The task was to set the biaxial strain in the (001) plane so that Ag3Sn (Pmmn) had a strain normal to the plane of −2.17 %, within 0.20 %. Calculations with HSE06 in the unnamed code answered it. The available settings were -2, -1, +1 and +2 %. No others could be used.

We started at +1 %. The result was −1.07 %.

A crystal that is stretched in a plane usually gets thinner across it. The value so far was too high, so this fixed the side to search. We ran +2 % and obtained −2.12 %.

That met the tolerance. The search was over after two runs.